### Density across crystals of space group I4mm that contain platinum and the search for a target value

Among 8 crystals of space group I4mm that contain platinum, I looked for one with a density of 8.0 g/cm³ to within 0.3 g/cm³. The calculations were done with PET-OMAD-S in UPET 0.3.1, one candidate at a time.

Here are the candidates with their mean atomic masses, which are known in advance:

```json
[
  {"candidate": "Pt6SbAs", "mean atomic mass (u)": 170.90},
  {"candidate": "Pt4SiGe3", "mean atomic mass (u)": 128.29},
  {"candidate": "SrGa3Pt", "mean atomic mass (u)": 98.37},
  {"candidate": "Pt6GeSb", "mean atomic mass (u)": 170.61},
  {"candidate": "Pd2Pt2SiGe3", "mean atomic mass (u)": 106.12},
  {"candidate": "Pt6BiSb", "mean atomic mass (u)": 187.65},
  {"candidate": "PtMoSi", "mean atomic mass (u)": 106.37},
  {"candidate": "PdPt3SiGe3", "mean atomic mass (u)": 117.20}
]
```

The choice was guided by earlier results for crystals of space group I4mm that contain platinum, where those with a higher mean atomic mass mostly had a higher density.

The first calculation, for Pt4SiGe3, gave 13.8 g/cm³.

Too high, so the search moved to a lower mean atomic mass. The next candidate, SrGa3Pt with 98.37 u, gave 8.1 g/cm³.

That matches the target of 8.0 g/cm³ within the tolerance, so this is the crystal I was looking for. It took two runs to find it.